**Finding the share of Ge replaced by Sn that gives SiGe3O8 (P2/m) a target Debye temperature**

We want the Debye temperature of SiGe3O8 (P2/m) to come to 587.49 K, give or take 10.00 K, and we look for the share of Ge replaced by Sn that does this. Each run is a MACE-MPA-0 calculation in MACE 0.3.16. Our choice is restricted to 0, 33.3, 66.7 and 100 %, because these are the only settings at which a run can be done.

Our first calculation is at 33.3 %. It gives 717.83 K.

The value is above the target, but one run does not show the direction. So we try 0 %, which gives 801.52 K.

The linear estimate from the two latest results is about 85 %. The closest setting to that is 100 %, which gives 587.29 K.

This matches the target of 587.49 K within the tolerance, so the search stops after three runs.